In this example, the biaxial strain in the (001) plane is sought at which the density of V2W2CN3 (Pmm2) reaches 11.749 g/cm³, within 0.020 g/cm³. The question is answered by calculations with PBEsol in VASP 6.6.1. Calculations can be run only at the following settings: -1, 0, +1 and +2 %.

First, the calculation is run at 0 %, giving 11.571 g/cm³.

So far the result is too low. It is known that stretching a crystal usually lowers its density. Accordingly, -1 % is tried next, and 11.738 g/cm³ is obtained.

The target is therefore met within the tolerance, and the search ends here after two runs.